Matching a prescribed density of states near the Fermi level within crystals of space group R-3m that contain carbon

This section identifies which of 15 crystals of space group R-3m that contain carbon has a density of states near the Fermi level of 0.584 states/eV per atom, within 0.020 states/eV per atom. The density of states near the Fermi level is calculated for one candidate at a time with r2SCAN in VASP. All structures had been relaxed with PBEsol prior to the calculations reported here. The table below lists the candidates together with their known mean atomic mass.

```
candidate  mean atomic mass (u)
ScTiC2                    29.21
Zr2Hf2PC3                 75.80
Zr5CN4                    52.42
FeCoC4                    27.14
V2SiC                     35.49
Hf4CN3                    96.00
Zr2SiC                    55.64
Ta5Al2C3                  99.47
Ti4C3                     32.50
Tl4C3                    121.94
TaVC2                     63.98
Ta2VMoC4                  69.60
Zr2HC                     48.87
ZrHfC2                    73.43
CoAuC4                    50.66
```

In earlier work on crystals of space group R-3m that contain carbon, crystals with a higher mean atomic mass were mostly found to have a lower density of states near the Fermi level. The search uses this tendency to select candidates.

The initial calculation, for Zr2Hf2PC3, yields 0.142 states/eV per atom.

A result below the target calls for a crystal with a lower mean atomic mass. The next candidate, FeCoC4 (27.14 u), gives 0.598 states/eV per atom.

This crystal is therefore the one sought, and the search ends.